At which share of S replaced by Se does the lattice parameter a of Cu3AsS4 (P-43m) reach 5.42 Å? A deviation of 0.01 Å is allowed. The runs use HSE12 in the unnamed code. The settings at which a calculation may be performed are restricted to 0, 25, 50, 75 and 100 %.

Start at 100 %. The result is 5.57 Å. The first run used a setting at one end of the range. Its result was too high. Only settings on one side remain. The next run uses 50 %. It gives 5.42 Å. The target is 5.42 Å, and this is within the tolerance. We stop here.